At which biaxial strain in the (0001) plane does the density of SnS2 (CdI2 type) reach 4.498 g/cm³, within 0.005 g/cm³? I answer this with PBE+D3(BJ) calculations in VASP. The settings I can compute are limited to -1, -0.5, 0, +0.5 and +1 %.

Run one, at -0.5 %: 4.520 g/cm³. The value so far is too high. Since stretching a crystal usually lowers its density, I moved to 0 %, which gives 4.495 g/cm³.

That is within the tolerance, so the search ends here. An interpolation between the runs places exactly 4.498 g/cm³ near -0.060 %.